Here I try to find, out of 13 crystals that contain aluminium, one whose band gap is 3.90 eV within 0.10 eV. Each candidate is calculated separately with revPBE+D3(BJ) in CP2K 2026.2. The geometries used here had been relaxed with PBE in advance.

Below, the candidates are listed with their known mean atomic mass.

```
candidate,structure,mean atomic mass (u)
AlGaIn2N4,Cm,47.8
AlGa2InO6,Cm,37.7
Al2AsP,R3m,40.0
AlGaO3,Cm,28.9
Al2Ga,C2/m,41.2
AlCuS2,I-42d,38.7
AlAsO4,P3_121,27.7
AlInCdO4,Imma,45.5
AlGaIn2Cd2O8,C2/m,48.5
Al2GaBr9,P-3m1,70.2
AlGaIn3N5,Cm,51.1
AlInAsP,Pmm2,61.9
Al2GaP3,Cmc2_1,36.1
```

My choice was guided by earlier results for crystals that contain aluminium. In these, a higher mean atomic mass mostly comes with a smaller band gap.

1. I start with AlInAsP, whose band gap comes out at 0.93 eV.
2. Too low, so next comes AlGaO3 with a lower mean atomic mass of 28.9 u, giving 3.03 eV.
3. Since the value is below the target, I choose AlAsO4, whose mean atomic mass is lower at 27.7 u. Its result is 3.97 eV.

This is the crystal I was looking for.